Among 11 crystals of space group R-3m that contain lead, I searched for one with an elastic constant C11 of 47 GPa, within 2 GPa. The calculations used PBEsol in the unnamed code, one candidate per run. The formation energy of every candidate is already known from earlier calculations. I have listed them below.

| candidate | formation energy (eV/atom) |
|---|---|
| GePb4Te5 | -0.3052 |
| SnPb6Te7 | -0.3621 |
| Pb8Te4SeS3 | -0.4502 |
| Pb6As3P | 0.1911 |
| RePbF6 | -2.1208 |
| Ca3La3Pb2 | -0.3798 |
| SnPb6Se7 | -0.5264 |
| GePb4 | 0.3241 |
| SnPb6S7 | -0.5494 |
| K4PbP2 | -0.1034 |
| Ca3La3CdPb | -0.2240 |

I went by a trend seen in earlier results for crystals of space group R-3m that contain lead. Those with a higher formation energy mostly have a lower elastic constant C11.

The first candidate is SnPb6Te7. Its elastic constant C11 comes out as 81 GPa. That is too high. So the next candidate has a higher formation energy: Pb6As3P, at 0.1911 eV/atom. It gives 56 GPa. Too high, so I picked GePb4, whose formation energy is higher at 0.3241 eV/atom. Its result is 48 GPa. That matches the target of 47 GPa. The search ends with this crystal, after three runs.